At which strain along [100] under uniaxial stress does LaCuSeO (P4/nmm) reach a transverse strain of -0.8 %, within 0.1 %? We answer this with MACE-MPA-0+D3(BJ) calculations in MACE 0.3.16. Any run has to use one of -2, -1, +1 and +2 %.

Starting at -2 %, the calculation yields 0.7 %. Next comes +1 %, chosen because a crystal that is stretched in one direction usually shrinks across it and the value so far is too high. This run gives -0.4 %. The linear estimate from the last two runs is about +2.1 %. At +2 %, the nearest setting available, the result is -0.8 %. Since this falls within the tolerance, no further run is needed.

All runs, in the sequence in which they were carried out, are collected here.

```
strain (%),transverse strain (%)
-2,0.7
1,-0.4
2,-0.8
```